Question: at which biaxial strain in the (001) plane does the volume per atom of Sc3AlIn2N6 (C2/m) reach 11.825 Å³, within 0.040 Å³? We answer this with PBE calculations in Quantum ESPRESSO. The list of possible settings is fixed: -1.5, 0, +1.5 and +3 %. Runs at other settings are not possible.

We start at 0 %. The result is 11.542 Å³. The last result is too low. The relevant physics is that stretching a crystal usually gives it more volume. +3 % lies on the side this suggests. Its result is 12.069 Å³. The last two runs suggest, by a straight line, a setting of about +1.6 %. The closest we can use is +1.5 %. It gives 11.799 Å³. That is within the tolerance of the target. The search ends here.